The volume per atom of crystals that contain silicon: locating a target value

Which crystal has a volume per atom of 16.308 Å³, within 0.700 Å³? There are 14 crystals that contain silicon to choose from. We calculate the volume per atom for one at a time, with MACE-MPA-0+D3(BJ) in MACE.

The mean atomic mass is known in advance for each crystal. Here are the values.

```
candidate   structure  mean atomic mass (u)
SiGe2SnO8          P1                  35.0
Si7SnC8          P3m1                  25.7
Hf2SiGeO8         P-1                  48.8
Zr2HfSiO8         I-4                  43.1
MgSiO3           Pnma                  20.1
Ba3SiO5        I4/mcm                  57.8
Sc2SiGeO7          Cm                  27.5
ScNbSiGeO8      I-4m2                  30.5
SiGeO4          P-3m1                  27.5
Ti3SiO8          Immm                  25.0
ZnSiO3           Amm2                  28.3
SiBiTe3         P-31m                 124.0
SiSn               Cm                  73.4
SiGeO4         P6_3mc                  27.5
```

What do earlier results tell us? For crystals that contain silicon, the volume per atom is mostly larger when the mean atomic mass is higher. We pick candidates with this in mind.

For Hf2SiGeO8, the first candidate, we get 10.402 Å³.

Too low. We move to a higher mean atomic mass and choose SiSn (73.4 u). This gives 26.397 Å³.

The last two results define a straight line. On it, the target falls at a mean atomic mass of about 57.9 u. Ba3SiO5 comes closest, with 57.8 u, and gives 17.041 Å³.

Summary of the search. Lower bound on the mean atomic mass: 48.8 u. Upper bound: 57.8 u. Both bounds follow from the results so far and the search rule. Untried candidates in this range: none. Closest result: Ba3SiO5, with 17.041 Å³.